For TiVO4 (Pmmm), the volume per atom should reach 10.279 Å³, within 0.010 Å³. The task is to find the biaxial strain in the (001) plane at which this happens. Each run is a PBE calculation in VASP 6.6.1. The calculations can only be done at -1.5, -1, -0.5 and 0 %.

A first run is made at 0 %. It gives 10.368 Å³. So far the result is too high. Since stretching a crystal usually gives it more volume, the next setting should be -1 %. The run with -1 % gives 10.198 Å³. Following a straight line through the last two points, the target lies near -0.52 %. The next run is therefore at -0.5 %. It gives 10.283 Å³. The result matches 10.279 Å³ within the tolerance. So the search stops after three runs.